Among 8 films with (010) faces that contain indium, one with a density of states near the Fermi level of 0.45 states/eV per atom to within 0.01 states/eV per atom is sought. Candidates are calculated one after another, using PBEsol in the unnamed code. For each candidate, the mean nearest-neighbour distance from earlier calculations is given in the following table.

| candidate | crystal structure | film | mean nearest-neighbour distance (Å) |
|---|---|---|---|
| MgAl3In2(010) | – | 7 Å, In at the surface | 2.8351 |
| InAu3BiSb(010) | P2_1/m | 4.1 Å | 2.7332 |
| In2Te(010) | C2/m | 10.9 Å | 2.9756 |
| Sc3Ga2In5N10(010) | – | 8 Å, Ga at the surface | 2.1513 |
| In2AuSb3(010) | Imm2 | 14.0 Å | 2.7171 |
| GaInSb2(010) | Cm | 8.6 Å | 2.7831 |
| InAgSn(010) | Amm2 | 3.5 Å | 2.7900 |
| GaIn2AsN2(010) | Imm2 | 7.5 Å | 2.1240 |

Earlier results show that for films with (010) faces that contain indium the density of states near the Fermi level is mostly higher when the mean nearest-neighbour distance is larger. The choice of candidates follows this trend.

The search begins with GaInSb2(010), which gives 0.34 states/eV per atom. This is below the target, so a crystal with a larger mean nearest-neighbour distance is taken next: MgAl3In2(010), with a mean nearest-neighbour distance of 2.8351 Å. It gives 0.45 states/eV per atom. This lies within the tolerance, which identifies this crystal as the one sought.